The task is to find, among 13 crystals of three elements, one with a mean nearest-neighbour distance of 2.36 Å, within 0.04 Å. Candidates are calculated one after another with SevenNet-0 in SevenNet 0.13.0.

The table gives the known mean atomic mass of every candidate.

| candidate | structure | mean atomic mass (u) |
|---|---|---|
| GaInS3 | R3c | 56.14 |
| MgSiO3 | R32 | 20.08 |
| LuHgSn | half-Heusler | 164.76 |
| LiInTe2 | R3m | 94.24 |
| Sn3PbS4 | Pm-3m | 86.45 |
| WMo3N4 | C2/m | 65.96 |
| NiPdGe2 | Pmn2_1 | 77.59 |
| CsSnF3 | R3c | 61.72 |
| TaPbSe2 | P-6m2 | 136.52 |
| NiCu2Ag | P2 | 73.41 |
| NbCo10Mo | R-3 | 64.85 |
| KMnF3 | cubic perovskite | 30.21 |
| MnGeO3 | R-3 | 35.11 |

The choice is guided by earlier results for crystals of three elements, in which a higher mean atomic mass mostly goes with a larger mean nearest-neighbour distance.

We start with LuHgSn, which gives 2.96 Å.

Because the last result is too high, the next choice is LiInTe2, a crystal with a lower mean atomic mass (94.24 u). It gives 2.74 Å.

The value is too high. GaInS3, whose mean atomic mass is lower at 56.14 u, comes next and gives 2.35 Å.

This matches the target of 2.36 Å within the tolerance, so this crystal is the one we were looking for, found after three runs.